### Searching among crystals that contain arsenic for a given density of states near the Fermi level

We look among 10 crystals that contain arsenic for one with a density of states near the Fermi level of 0.37 states/eV per atom, within 0.02 states/eV per atom. The candidates are calculated one after the other with PBE, using ABINIT 10.8.3. Before these calculations, the structures were relaxed with PBEsol. For each candidate we already know the mean atomic mass, as listed below.

| candidate | mean atomic mass (u) |
|---|---|
| AlGaAsP3 (P3m1) | 44.1 |
| AlAg2Ir2As (P4mm) | 117.0 |
| BaHgAs (P6_3/mmc) | 137.6 |
| AlAg2Pt2As (P4mm) | 118.0 |
| GaBSbAs (P3m1) | 69.3 |
| InBAsP (P3m1) | 57.9 |
| Sc2TaVAl2As2 (Pm) | 65.7 |
| InBSbAs (P3m1) | 80.6 |
| Ga3InAsN3 (P3m1) | 55.1 |
| AlIn2AsN2 (P3m1) | 59.9 |

Earlier results for crystals that contain arsenic show that those with a higher mean atomic mass mostly have a higher density of states near the Fermi level. This guides the choice of the next candidate.

For the first candidate, BaHgAs, the density of states near the Fermi level comes out at 0.54 states/eV per atom. That is too high, so the next candidate is a crystal with a lower mean atomic mass: AlAg2Pt2As, whose mean atomic mass is 118.0 u. It gives 0.54 states/eV per atom. The result is above the target. We therefore move to a lower mean atomic mass and take GaBSbAs (69.3 u), which gives 0.38 states/eV per atom. Since this agrees with 0.37 states/eV per atom, the crystal sought has been found, after three runs.